Goal: a density of 5.5 g/cm³, to within 0.2 g/cm³. The candidates are 8 crystals of space group Pmm2. r2SCAN calculations in VASP are run for one at a time. The mean atomic mass of each candidate is already known:

```
candidate	mean atomic mass (u)
Hg4TeSe3	146
ScAgTeS	78
TaVCN	64
Al5GaSb2As4	62
Ge7Sn	78
Sc6AlInN8	33
CdHgTeSe	130
ZrTa2WSi4	94
```

We can use a trend here. Earlier results for crystals of space group Pmm2 show that the density is mostly higher where the mean atomic mass is higher. This points to the next candidate. We start with Al5GaSb2As4. The result is 4.2 g/cm³. Too low. We move to a higher mean atomic mass and pick ScAgTeS (78 u). The result is 5.5 g/cm³. This is within the tolerance. It is the crystal we were looking for.